Using optPBE-vdW in VASP, we searched for the share of In replaced by Sc at which the mean nearest-neighbour distance of InCuO2 (R-3m) came to 1.943 Å, within 0.001 Å. Because runs were possible at 0, 33.3, 66.7 and 100 % only, the search was restricted to this set of settings.

At 100 %, the first calculation gave 1.925 Å. Since the first run had been at the end of the available settings and its value was too low, the remaining candidates all lay on one side. Running 66.7 % next gave 1.934 Å.

From a straight line through the two most recent runs, the target lay at about 33 %. The next run was made at 33.3 %, the nearest available setting, and gave 1.942 Å. The result was within the tolerance, and the search ended here after three runs.